The lattice parameter a of crystals of space group P-4m2: a screening for a specified value

From a set of 16 crystals of space group P-4m2, a crystal with a lattice parameter a of 3.9941 Å, within 0.0600 Å, is to be found. For this, rVV10 calculations in VASP 6.6.1 are carried out on one candidate after another.

The table below gives the known mean atomic mass of every candidate.

```
candidate  mean atomic mass (u)
Pb2SO                    115.61
W7Mo                     172.85
NbW7                     172.47
ZnCoTe2                   94.88
RuW7                     173.49
TaW7                     183.48
Zn2SeS                    60.45
HfTiN2F2                  48.73
Pb2SeO                   127.34
SiGe2Sn                   73.01
HfSiGe2                   87.96
HfMoN2F2                  56.74
TaSiGe2                   88.57
CdCoSe2                   82.32
GaInP2                    61.62
HfSnN2F2                  60.53
```

For crystals of space group P-4m2, the lattice parameter a is mostly larger where the mean atomic mass is higher, according to earlier results. This relation informs the selection. The search starts with HfSiGe2, for which the calculation gives 4.0672 Å. Since the value exceeds the target, the next candidate should have a lower mean atomic mass. The calculation for CdCoSe2, whose mean atomic mass is 82.32 u, gives 4.3437 Å. The value for CdCoSe2 lies further from the target than before, although the rule of thumb suggested otherwise. Factors other than the mean atomic mass therefore play a role. The search is continued. To bring the result down, a candidate with a lower mean atomic mass is needed. The next calculation is for HfMoN2F2, with a mean atomic mass of 56.74 u, and gives 3.6376 Å. A straight line through the last two results puts the target at a mean atomic mass of about 69.65 u. Of the remaining candidates, SiGe2Sn comes closest (73.01 u), and it gives 4.1849 Å. On a linear estimate from the last two results, the target corresponds to a mean atomic mass of about 67.34 u. The nearest remaining candidate is GaInP2, with 61.62 u. It gives 4.0581 Å. A linear estimate through the last two points indicates a mean atomic mass of about 55.87 u for the target. The remaining candidate nearest to this is Zn2SeS, at 60.45 u, which gives 3.9675 Å. The result matches the target of 3.9941 Å within the tolerance, so this crystal is the one sought, found after six runs.